## Target volume per atom of Al5Ni2 (R-3m): scan over biaxial strain in the (0001) plane

The question was at which biaxial strain in the (0001) plane the volume per atom of Al5Ni2 (R-3m) would come to 13.695 Å³, with a tolerance of 0.020 Å³. Calculations with EAM in LAMMPS were used to answer it. Calculations were possible only at -0.8, 0, +0.8 and +1.6 %, so the search was restricted to these settings.

The search began with a run at 0 % and a result of 13.839 Å³. The next setting followed from physics: stretching a crystal usually gives it more volume. As the value was too high, we ran -0.8 %, which gave 13.697 Å³. This met the requirement, and no further runs were made.